A crystal with a chosen minimum direct gap among crystals that contain aluminium

You wanted to know which of the 14 crystals that contain aluminium has a minimum direct gap of 0.435 eV, within 0.100 eV. Since the minimum direct gap has to be calculated for one candidate at a time, I ran them one after another with rev-vdW-DF2 in CP2K 2026.2. The geometries come from an earlier relaxation with PBE, not from these calculations.

The table below lists the mean atomic mass of each candidate, which was already known.

| candidate | mean atomic mass (u) |
|---|---|
| Al3GaIn2P2N4 (P1) | 41.52 |
| ScAlN2 (Pna2_1) | 24.99 |
| Sc3Al4InN8 (R-3m) | 29.35 |
| Al2InP3 (Cmc2_1) | 43.62 |
| Al2InN3 (Immm) | 35.13 |
| YAl4N5 (R-3m) | 26.69 |
| Al2InSb3 (P3m1) | 89.01 |
| ScAl2GaN4 (Pm) | 28.08 |
| AlBN2 (R3m) | 16.45 |
| AlInAsP (P3m1) | 61.92 |
| AlBPN (P3m1) | 20.69 |
| YAl5N6 (C2/m) | 25.65 |
| AlIn2BN4 (Cm) | 40.43 |
| ScAl2BN4 (Pm) | 20.72 |

Since earlier results for crystals that contain aluminium show that a higher mean atomic mass mostly comes with a smaller minimum direct gap, I let this guide the choice.

1. To begin with I took YAl5N6, which gave 1.869 eV.
2. To bring the value down, the next candidate needed a higher mean atomic mass, so I took Al2InP3 (43.62 u), which gave 1.879 eV.
3. Contrary to the rule of thumb, Al2InP3 took the value further from the target, which shows that the mean atomic mass does not decide everything. The search went on nonetheless. Since the result was above the target, I moved to AlInAsP, with a higher mean atomic mass of 61.92 u, and got 0.550 eV.
4. Since the result was above the target, I moved to Al2InSb3, with a higher mean atomic mass of 89.01 u, and got 0.449 eV.

That makes this crystal the one being looked for, and the search stops here.